Which of 14 crystals of four elements has a volume per atom of 23.70 Å³, within 0.50 Å³? Runs with PBE in GPAW test one candidate at a time.

For every candidate, the mean atomic mass is known in advance. It is listed below.

| candidate | mean atomic mass (u) |
|---|---|
| GaIn4CuS8 (F-43m) | 60.6 |
| LaMg2TaO6 (C2/m) | 46.4 |
| TiTaSiC (R3m) | 67.2 |
| Si2Ge4Sn3C (Cm) | 71.5 |
| BaScInSi2 (Cmmm) | 70.7 |
| ZnCrSeS (Cm) | 57.1 |
| Co2PdRuGe2 (P-6m2) | 78.4 |
| SrSc2HfGe2 (I4mm) | 83.5 |
| Sr2TiNbO6 (I4/m) | 41.2 |
| GaInAsP (P3m1) | 72.6 |
| Si2Ge2SnC (P3m1) | 55.4 |
| Pb2BiSbS6 (C2/m) | 93.8 |
| In3Au7Sn2Bi3 (P3m1) | 172.5 |
| BaAl2PbO6 (P4/mmm) | 49.4 |

For crystals of four elements, earlier results link mean atomic mass and volume per atom. A higher mean atomic mass mostly comes with a larger volume per atom. The choice below follows this.

The search starts with TiTaSiC. Result: 13.65 Å³. Below the target. Next candidate: Pb2BiSbS6, with a higher mean atomic mass of 93.8 u. Result: 26.52 Å³. A straight line through the last two results puts the target at a mean atomic mass of about 88.0 u. Closest among those left is SrSc2HfGe2 (83.5 u), which gives 23.92 Å³. The candidate SrSc2HfGe2 gives 23.92 Å³, which meets the target of 23.70 Å³. The search used three runs.